In this exercise, we look for the biaxial strain in the (0001) plane at which CoNiCu2 (P3m1) has a volume per atom of 10.964 Å³, to within 0.030 Å³. The calculations use PET-OMat-S in UPET. In this exercise, calculations are limited to -2.4, -1.6, -0.8 and 0 %.

Our first run is at 0 %. The result is 11.263 Å³. The current value is too high. We know that stretching a crystal usually gives it more volume. That points to -0.8 % as the next setting, and it gives 11.139 Å³.

A straight line through the last two runs reaches the target at about -1.93 %. The nearest available setting is -1.6 %, which gives 11.013 Å³. That moved toward the target, but not far enough. The next run is further on, at -2.4 %, and gives 10.886 Å³. No setting reaches the target. The neighbouring settings -2.4 % and -1.6 % give results on either side of 10.964 Å³, but neither is within the tolerance. The closest is -1.6 %, with 11.013 Å³. A straight line between the two results reaches 10.964 Å³ at about -1.91 %.